Which of 12 crystals that contain fluorine has a volume per atom of 11.6 Å³, within 0.4 Å³? The volume per atom is calculated with PBE in VASP, one candidate at a time.

The mean atomic mass of each candidate is already known:

```
candidate   structure  mean atomic mass (u)
Li2AuF3        I4/mmm                  44.6
AlF3             R-3c                  21.0
Hg2AsF          P-6m2                 123.8
Li2HfF6         P-31m                  34.0
Cs4PdPtF12       R-3m                  59.0
BaZrO2F2          R3m                  49.8
AlH2F          P4/mmm                  12.0
LuTaN2F2        P-4m2                  70.3
ZrCoF6          Fm-3m                  33.0
Mg2AsF            R3m                  35.6
CuPbOF         P4/nmm                  76.4
CsRbGeF6         P3m1                  45.0
```

Earlier results for crystals that contain fluorine show that those with a higher mean atomic mass mostly have a larger volume per atom. This guides the choice among the candidates. The first candidate is Li2AuF3, with a volume per atom of 13.8 Å³. The result is too high. A crystal with a lower mean atomic mass follows, Li2HfF6 at 34.0 u, and gives 11.4 Å³. This is the crystal that was looked for, and the search stops here.